In this section I look for the biaxial strain in the (0001) plane that brings the volume per atom of HfAl2CdO6 (P-3m1) to 11.01 Å³, within 0.03 Å³, with calculations done in UPET 0.3.1 at the PET-MAD-S 1.6 level. Only the settings -1.5, 0, +1.5 and +3 % were available for the runs.

Starting at 0 %, the calculation returns 11.21 Å³.

Physics gives a clear hint here: stretching a crystal usually gives it more volume. With the value too high, the next setting to try was -1.5 %, and it produced 11.03 Å³. As this falls within the allowed deviation from 11.01 Å³, the search stopped here, having taken two runs in total.